Search log for AlInP2 (P-4m2): which strain along [110] under uniaxial stress gives a transverse strain of −0.172 %, with a tolerance of 0.040 %? Each point is a GFN1-xTB calculation in tblite 0.8.0. Available settings for the runs: -1, -0.5, +0.5 and +1 %, and no others.

Run 1, at −0.5 %, comes out at 0.187 %. Result too high at this point. It is known that a crystal that is stretched in one direction usually shrinks across it. Following that, +0.5 % was tried and gave −0.190 %.

That is within tolerance, so the search stops here. An exact −0.172 % would lie at roughly +0.452 %, by interpolation between the runs.